The question here is at which strain along [1-100] under uniaxial stress the density of Sc3InN4 (R-3m) reaches 5.354 g/cm³, within 0.005 g/cm³. We answer it with PBE calculations in VASP. We can run the calculation at -1.5, -0.75, 0, +0.75 and +1.5 %, and at no other setting.

We start at 0 % and obtain 5.328 g/cm³. The result so far is too low, and stretching a crystal usually lowers its density. On that basis the search continues with -1.5 %, which returns 5.374 g/cm³.

Following a straight line through the last two runs leads to roughly -0.85 %. The closest available setting, -0.75 %, yields 5.351 g/cm³. The result lies within the tolerance, which completes the search after three runs.